The transverse strain of ZrNiCu (P-62m) as a function of strain along [1-100] under uniaxial stress

The question is at which strain along [1-100] under uniaxial stress the transverse strain of ZrNiCu (P-62m) reaches 0.27 %, within 0.06 %. Calculations with PBE in VASP 6.6.1 answer it. Calculations are available only at -1.5, -0.75, +0.75 and +1.5 %, so the answer must be chosen from these settings.

The first run, at +1.5 %, gives −0.61 %.

It is known that a crystal that is stretched in one direction usually shrinks across it. The present value is too low, so the search moves to −0.75 % and obtains 0.31 %.

With this result inside the tolerance, the search stops.

Interpolation between the runs puts the exact value of 0.27 % at about −0.652 %.